We search 12 crystals of space group P4/nmm for a Fermi velocity of 2.57 ×10⁵ m/s, within 0.20 ×10⁵ m/s, calculating one candidate at a time with LDA in SIESTA 5.4.2. Below, the mean atomic mass is listed for each candidate. These values are already known.

| candidate | mean atomic mass (u) |
|---|---|
| CuMo | 79.7 |
| RhRu | 102.0 |
| TaPd | 143.7 |
| CuW | 123.7 |
| IrRu | 146.6 |
| TiAu | 122.4 |
| NiRu | 79.9 |
| InBi | 161.9 |
| PdRu | 103.7 |
| GaSb | 95.7 |
| CoSe | 69.0 |
| CoS | 45.5 |

For crystals of space group P4/nmm, previous calculations show a trend: the mean atomic mass and the Fermi velocity mostly rise together. A higher mean atomic mass therefore suggests a higher Fermi velocity.

For InBi, calculated first, the result is 6.76 ×10⁵ m/s.

Since the value exceeds the target, NiRu follows, with a lower mean atomic mass of 79.9 u. It yields 3.61 ×10⁵ m/s.

The last two results, joined by a straight line, reach the target at a mean atomic mass of about 52.8 u. Next comes CoS, the closest left at 45.5 u, which gives 2.52 ×10⁵ m/s.

The search stops here, since this crystal meets the requirement. It took three runs.